This part concerns YScGaN3 (P3m1). Using PBE calculations in Quantum ESPRESSO, I search for the biaxial strain in the (0001) plane at which its density is 5.905 g/cm³, give or take 0.020 g/cm³. For this question I am limited to the settings -3, -2, -1 and 0 %, and I cannot place runs between them.

I started at 0 %, which gives 5.683 g/cm³.
The value so far was too low. Since stretching a crystal usually lowers its density, I moved to -1 %, on the side this points to, and obtained 5.770 g/cm³.
From a straight line through the two most recent points, the target should be near -2.6 %. Running at -3 %, the closest available setting, gives 5.953 g/cm³.
With the target bracketed by -3 % and -1 %, I chose -2 % between them. The result is 5.860 g/cm³.
Neither -3 % nor -2 % gives a result within the tolerance, although they are neighbouring settings and the target of 5.905 g/cm³ lies between their results. The nearest I can get is -2 %, with 5.860 g/cm³. By a straight line between the two results, the target would be reached at about -2.5 %.